**Finding a crystal with a chosen mean nearest-neighbour distance among crystals of four elements**

The question is which of 11 crystals of four elements has a mean nearest-neighbour distance of 2.24 Å, within 0.03 Å. I calculate the mean nearest-neighbour distance for one candidate at a time with PBE in VASP.

Known beforehand is the mean atomic mass of each candidate, as listed here:

```
candidate,mean atomic mass (u)
ScInTeS2 (Imm2),70
ScTi2BiO6 (R3),45
ZnAl2PbO6 (P-6m2),42
SnPbTeS (Pmmn),121
Zn2Pb2Se3S (Pm),102
KLaZr2O6 (P4/mmm),46
MgCd2HgTe4 (Amm2),120
AlInB2As4 (R3m),58
ZrTiGe2O6 (R3m),38
Ga2InBiO6 (R-3),56
CaCdAsBr (Pmm2),77
```

In earlier results for crystals of four elements, the ones with a higher mean atomic mass have mostly shown a larger mean nearest-neighbour distance. This guides which candidate I try next.

My first calculation is for Ga2InBiO6. It gives 2.05 Å. Too low. The next candidate has a higher mean atomic mass: ScInTeS2 (70 u). The result is 2.54 Å. A straight line through the last two results puts the target at a mean atomic mass of about 61 u. Among the remaining candidates, AlInB2As4 comes nearest (58 u). It gives 2.24 Å. The result is close enough to 2.24 Å, so this crystal is my answer.